**Screening crystals that contain beryllium by minimum direct gap**

The question is which of 13 crystals that contain beryllium has a minimum direct gap of 1.680 eV, within 0.200 eV. The minimum direct gap is calculated with r2SCAN in VASP 6.6.1, one candidate at a time. Earlier calculations already give the volume per atom of every candidate. They are listed below.

| candidate | structure | volume per atom (Å³) |
|---|---|---|
| Zn3BeS4 | P3m1 | 18.304 |
| BeSnSb2 | I-42d | 28.259 |
| BeO | rock salt | 5.952 |
| Zn3Be2HgS6 | P3m1 | 18.778 |
| Zn2BeCdTe2Se2 | Cmm2 | 25.527 |
| BeTeO4 | I-4 | 14.807 |
| HfBeAg2S4 | I-42m | 21.154 |
| BeS | P4_2/mnm | 15.133 |
| Be4Se3S | P-43m | 16.521 |
| Be2C | antifluorite | 6.756 |
| BeWO4 | F-43m | 20.024 |
| ZnBeO2 | I-42d | 9.012 |
| BeTe | wurtzite | 22.702 |

Earlier results for crystals that contain beryllium show that those with a larger volume per atom mostly have a smaller minimum direct gap. I used this to choose the candidates.

I started with Be4Se3S. Its minimum direct gap comes out as 3.060 eV. Since the value is too high, the next choice is HfBeAg2S4, whose volume per atom is larger at 21.154 Å³. The result is 2.266 eV. The linear estimate from the last two results is a volume per atom of about 24.573 Å³. The closest remaining candidate is Zn2BeCdTe2Se2, at 25.527 Å³, giving 1.667 eV. This is the crystal in question. The search is finished after three runs.